# Selecting among crystals that contain gallium by minimum direct gap

The task is to find, among 11 crystals that contain gallium, a crystal whose minimum direct gap is 0.90 eV within 0.07 eV. Each candidate is calculated in turn with PBE, using PySCF 2.15.1. Before these calculations, all structures were relaxed with a different method, PBEsol. The mean atomic mass of each candidate is already known and is listed below.

```
candidate  structure  mean atomic mass (u)
VGaS4           Cmcm                 41.48
AlGa5P6         P3m1                 46.79
AlGaCu2O4      P-3m1                 35.97
GaInCu2O4      P-3m1                 46.95
Ga2InBN4        P3m1                 40.14
NbGaO4         P-4m2                 37.77
Ga4As3P         Pmm2                 66.83
GaInP2         P-4m2                 61.62
AlGa2InP4      P-4m2                 50.64
AlGa5N6         P3m1                 38.30
AlGa5As6        P3m1                 68.76
```

Earlier results hold a useful trend for crystals that contain gallium. Their minimum direct gaps mostly fall as their mean atomic masses rise, so a higher mean atomic mass points to a smaller minimum direct gap, and this guides the choice.

1. The first candidate is VGaS4, with a minimum direct gap of 0.56 eV.
2. The value falls short of the target. A crystal with a lower mean atomic mass is next, AlGaCu2O4 with 35.97 u, and it gives 2.26 eV.
3. A straight line through the last two points reaches the target at a mean atomic mass near 40.38 u. Closest among the rest is Ga2InBN4, with 40.14 u, giving 0.89 eV.

With 0.89 eV, Ga2InBN4 meets the target after three runs.